The elastic constant C13 of 10 crystals of two elements is calculated one candidate after another with LDA in GPAW 26.7.0, until one is within 6 GPa of 108 GPa. For each candidate, the volume per atom is already known from earlier calculations and is shown in the table.

| candidate | volume per atom (Å³) |
|---|---|
| SnSe2 (CdI2 type) | 24.54 |
| CdSe (wurtzite) | 26.99 |
| CoBi (NiAs type) | 17.44 |
| LaCu2 (P6/mmm) | 19.18 |
| HfSe2 (CdI2 type) | 23.23 |
| MnFe2 (CdI2 type) | 9.80 |
| Li2Pt (P6/mmm) | 12.85 |
| NbRh (P4/mmm) | 15.00 |
| CdO (wurtzite) | 15.42 |
| CdS (wurtzite) | 23.74 |

Earlier results for crystals of two elements show that those with a larger volume per atom mostly have a lower elastic constant C13. This was used to guide the choice.

The first calculation is for NbRh and gives 195 GPa. The value is above the target, and HfSe2, with a larger volume per atom of 23.23 Å³, is tried next. It gives 8 GPa. A straight line through the last two results puts the target at a volume per atom of about 18.83 Å³. Of the crystals left, LaCu2 comes nearest, at 19.18 Å³, and gives 64 GPa. A straight line through the last two results puts the target at a volume per atom of about 16.00 Å³. Of the candidates left, CdO comes nearest, with 15.42 Å³, and it gives 105 GPa. The result matches the target of 108 GPa, so this is the crystal sought. The search took four runs.